The question considered here is which of 15 crystals that contain magnesium reaches a longitudinal speed of sound of 3.29 km/s to within 0.06 km/s. Calculations in UPET with PET-OMat-S+D3(BJ) address it, candidate by candidate.

The following table lists the known mean atomic mass of each candidate.

| candidate | mean atomic mass (u) |
|---|---|
| Mg3HgSeS3 (Pm) | 56.1 |
| Mg3Bi2 (P-3m1) | 98.2 |
| CsMgSb (P4/nmm) | 93.0 |
| MgCd4TeS4 (I-4m2) | 73.0 |
| MgHgTe2 (R3m) | 120.0 |
| Mg2Ge2Sb3As (C2) | 79.3 |
| Mg5Zn3Te2Se6 (P1) | 65.4 |
| MgCdHg2SeS3 (Pm) | 89.1 |
| Mg3Zn3Te2Se4 (Cm) | 70.0 |
| Mg4Te2SeS (Pm) | 57.9 |
| K2MgSnF6 (C2/m) | 33.5 |
| MgZn3Hg2Se6 (P31m) | 91.3 |
| Mg3Zn3TeSe5 (P31m) | 66.0 |
| Mg4Te3Se (P-43m) | 69.9 |
| MgZnSi2As4 (I-4) | 55.7 |

Among crystals that contain magnesium, a higher mean atomic mass has generally been found to accompany a lower longitudinal speed of sound in earlier results. The selection of candidates is guided accordingly.

Starting with Mg2Ge2Sb3As, the calculated longitudinal speed of sound is 3.94 km/s. To lower the result, a candidate with a higher mean atomic mass is selected, namely Mg3Bi2 (98.2 u). It yields 3.29 km/s. With a value of 3.29 km/s, Mg3Bi2 lies within the tolerance of the target, and two runs suffice.